The question is at which thickness of a film with (010) faces the work function of CoNiSi2 (Pmc2_1) reaches 4.320 eV, within 0.008 eV. I answered it with r2SCAN calculations in the unnamed plane-wave code. You can't pick an arbitrary value here. Runs are possible only at 5.7, 11.5, 17.2 and 23 Å.

I started at 23 Å, which gives 4.165 eV. Too low on the first try, and that try was already at one end of the range. So the remaining candidates all lie on one side, and the next run uses 17.2 Å, giving 4.166 eV.

The last step helped but fell short, so the next run goes further, to 11.5 Å. The result is 4.184 eV. Right direction, not far enough yet. The run at 5.7 Å gives 4.324 eV. That meets the target within the tolerance, and the search ends here.